# Finding the strain along [11-20] under uniaxial stress that gives Sc2AlN3 (P-3m1) the wanted volume per atom

We want the strain along [11-20] under uniaxial stress at which Sc2AlN3 (P-3m1) has a volume per atom of 10.73 Å³, to within 0.01 Å³. To find it we run rVV10 in the unnamed code at several settings. Only -1, 0, +1 and +2 % are available as settings for a run.

At +1 % the result is 10.67 Å³. The current result is too low. It helps to recall that stretching a crystal usually gives it more volume. Following that, we moved to +2 %, with a result of 10.73 Å³. That is close enough to 10.73 Å³ to count, so the search ends after two runs.